Calculations at the r2SCAN level in VASP 6.6.1 were used to locate the biaxial strain in the (001) plane at which Li5GaTeN2 (P4/mmm) attains a volume per atom of 15.698 Å³, to within 0.010 Å³. Runs can be carried out only at -1, -0.5, 0, +0.5 and +1 %, with no intermediate settings.

The first run, at 0 %, gives 15.738 Å³. So far the value is too high. It is known that stretching a crystal usually gives it more volume, and the search therefore continues with -1 %, for which we obtain 15.528 Å³.

Because the target lies between the values found at -1 % and 0 %, a run at -0.5 %, between these settings, followed and gave 15.674 Å³. Although the target of 15.698 Å³ falls between the results for -0.5 % and 0 %, which are neighbours among the available settings, neither lies within the tolerance. We therefore report -0.5 % as the closest setting, with 15.674 Å³. A straight line through the two results crosses the target at about -0.31 %.